### Reaching a target band gap in GeBiSbTe4 (single layer) by adjusting the strain along the line at right angles to a shortest lattice vector under uniaxial stress

The question is at which strain along the line at right angles to a shortest lattice vector under uniaxial stress the band gap of GeBiSbTe4 (single layer) reaches 0.72 eV, within 0.02 eV. Calculations with PBE in VASP 6.6.1 are used to answer it. The accessible settings are limited to 0, +1, +2 and +4 %.

The search begins at 0 %, which yields 0.85 eV. The opening run, at an outermost setting, returned a value above the target. All remaining candidates lie on one side of it. The search continues with +1 %, which gives 0.78 eV. The last two runs define a straight line that meets the target at roughly +1.9 %. The setting +2 % lies closest to this. It gives 0.71 eV. The target of 0.72 eV is thus met within the tolerance. The search ends after three runs.